The density of Se (P3_221) should come to 2.353 g/cm³, within 0.200 g/cm³. Calculations in GPAW with PBE+D3(BJ) show at which share of Se replaced by S this happens. Runs are possible only at 0, 33.3, 44.4, 77.8 and 100 %.

At 33.3 %, the first result is 4.470 g/cm³. This exceeds the target, but one result cannot say which way to move. A second run at 0 % gives 5.422 g/cm³. Moving this way takes us away from the target. At 77.8 %, on the opposite side, we get 3.016 g/cm³. A straight line through the last two runs reaches the target near 99 %. The nearest available setting is 100 %, which gives 2.283 g/cm³. With this result inside the tolerance, the search ends. It takes four runs in all.